# Searching among crystals of space group Cc for a target volume per atom

Among 12 crystals of space group Cc, we look for a volume per atom of 24.97 Å³, within 0.60 Å³, by computing one candidate at a time with HSE06 in VASP 6.6.1. The table below lists the mean atomic mass, which we know in advance for all candidates.

| candidate | mean atomic mass (u) |
|---|---|
| SiGeN2O | 28.9 |
| InCuTeS | 84.5 |
| Cu2GeS3 | 49.3 |
| AlGaTeSeS | 67.1 |
| Al2TeSeS | 58.5 |
| SbNO | 50.6 |
| HfGeN2O | 59.0 |
| InAgTeSe | 107.3 |
| GaInS3 | 56.1 |
| InCdAgSe3 | 95.3 |
| Ba2SO | 80.7 |
| PNO | 20.3 |

For crystals of space group Cc, a higher mean atomic mass mostly goes with a larger volume per atom in earlier results. We use this trend to choose the next candidate.

The search begins with Al2TeSeS, which yields 27.24 Å³.

This is too high, so we turn to a crystal with a lower mean atomic mass: Cu2GeS3, with a mean atomic mass of 49.3 u, gives 18.59 Å³.

A straight line through the last two results puts the target at a mean atomic mass of about 56.1 u. Of the remaining candidates, GaInS3 comes closest (56.1 u) and gives 24.89 Å³.

GaInS3 meets the target with 24.89 Å³, after three runs.